Target: a mean nearest-neighbour distance of 2.517 Å, within 0.030 Å. Candidates: 10 crystals of space group P2_1/m. Method: r2SCAN in VASP, one candidate per run.

The mean atomic mass is already known for every candidate:

\begin{tabular}{lr}
\hline
candidate & mean atomic mass (u) \\
\hline
HfNbSiGe & 93.0 \\
Hf3CN2 & 95.9 \\
GeSn2N4 & 52.3 \\
GeSn2P4 & 62.0 \\
NaHS & 18.7 \\
TiNbSi4 & 42.2 \\
Sc3BN4 & 25.2 \\
HfWSiGe & 115.8 \\
GeSn2As4 & 87.1 \\
Na3MnAsCO7 & 24.8 \\
\hline
\end{tabular}

Within crystals of space group P2_1/m, earlier results indicate that the mean nearest-neighbour distance is mostly larger where the mean atomic mass is higher. This guides which candidate comes next.

The search starts with HfNbSiGe, which gives 2.568 Å. Above the target. Next is GeSn2As4, whose mean atomic mass is lower at 87.1 u, giving 2.539 Å. That matches the target of 2.517 Å, so this is the crystal sought. The search ends after two runs.